### Biaxial strain in the (100) plane required for a given density of PdPt3Si4 (Pm)

At what biaxial strain in the (100) plane does the density of PdPt3Si4 (Pm) equal 10.636 g/cm³ to within 0.020 g/cm³? This is determined by SevenNet-l3i5 calculations in SevenNet. Calculations are available only at the following settings: 0, +1.2, +2.4 and +3.6 %.

The search begins at 0 %, where the value obtained is 10.880 g/cm³.

Present result: too high. Relevant relation: stretching a crystal usually lowers its density. Next setting: +1.2 %. Result at +1.2 %: 10.759 g/cm³.

A straight line through the last two runs reaches the target at about +2.4 %. The nearest available setting is +2.4 %, which gives 10.623 g/cm³.

The tolerance is met, and no further runs are needed. The search took three runs.